### The density of crystals that contain aluminium and the choice of a candidate

Which of 9 crystals that contain aluminium has a density of 3.677 g/cm³, within 0.200 g/cm³? The density is calculated with EAM in LAMMPS 22 Jul 2025, one candidate at a time. Known values of the mean atomic mass for the candidates are as follows.

```
candidate     structure  mean atomic mass (u)
AlCuAg4              Pm                 87.00
Al5Ni              P2/m                 32.27
Al7Co2Ni2Cu4       P3m1                 45.22
ZrAl            WC type                 59.10
AlCoPt2             R3m                119.02
TiAl9Ni2Pt3          R3                 66.22
Al4CoNi3           R-3m                 42.87
ZrAl2          P6_3/mmc                 48.40
Al2Ni            P2_1/m                 37.55
```

For crystals that contain aluminium, previous results indicate that the density is mostly higher where the mean atomic mass is higher. Candidates are chosen accordingly.

The search begins with ZrAl2. Its density is calculated as 4.326 g/cm³. Since the result is too high, Al7Co2Ni2Cu4 is chosen next for its lower mean atomic mass of 45.22 u. The result is 4.968 g/cm³. Contrary to expectation, the result for Al7Co2Ni2Cu4 moved away from the target. This shows that the mean atomic mass alone is not decisive. The search proceeds. Since the result is too high, Al2Ni is chosen next for its lower mean atomic mass of 37.55 u. The result is 4.673 g/cm³. The value lies above the target. The next candidate has a lower mean atomic mass: Al5Ni, at 32.27 u, which gives 3.633 g/cm³. With the target at 3.677 g/cm³, this result is close enough, and the search concludes with this crystal.